## Crystals of space group Cm that contain oxygen screened for a given shear modulus

The question was which of 14 crystals of space group Cm that contain oxygen would give a shear modulus of 36.20 GPa, with a tolerance of 3.00 GPa. Candidates were calculated one after the other with PBEsol in VASP.

We started from the formation energy of the candidates, which earlier calculations had already provided, as given below.

```
candidate  formation energy (eV/atom)
Cs2BrClO6                       -0.83
In2SiGeO7                       -2.03
NbAl2SbO8                       -2.52
ScAlO3                          -3.24
Ba2CuAgO3                       -1.65
Mg2SiSnO6                       -2.40
MgGeO3                          -2.05
Sc2SiSnO7                       -2.86
RbPTeH2O3                       -1.45
ThZrTiO6                        -3.53
MgZn3O4                         -1.80
Sc2SiGeO7                       -2.95
Y2SiGeO7                        -3.02
Mg2TiSiO6                       -2.91
```

For crystals of space group Cm that contain oxygen, earlier results had shown that the formation energy and the shear modulus mostly moved in opposite directions, with a higher formation energy giving a lower shear modulus. We relied on this when choosing.

The search began with Mg2TiSiO6. Its shear modulus was calculated as 62.19 GPa.

That was too high, so a crystal with a higher formation energy came next: In2SiGeO7, whose formation energy was -2.03 eV/atom. It gave 51.96 GPa.

Since the value was too high, the next candidate had a higher formation energy. This was RbPTeH2O3, with a formation energy of -1.45 eV/atom, and it gave 12.86 GPa.

The last two results, joined by a straight line, suggested a formation energy of about -1.80 eV/atom. The next run was therefore for MgZn3O4, at -1.80 eV/atom, and gave 41.43 GPa.

A linear estimate based on the last two results gave a formation energy of about -1.74 eV/atom. Ba2CuAgO3, with -1.65 eV/atom, came nearest of the candidates left and gave 17.02 GPa.

The search was closed after five runs without a result. Judging by the computed values and the rule used to choose candidates, the wanted formation energy lay between -1.80 eV/atom and -1.65 eV/atom. None of the untried candidates had a formation energy in that interval. MgZn3O4's value of 41.43 GPa was the closest one reached.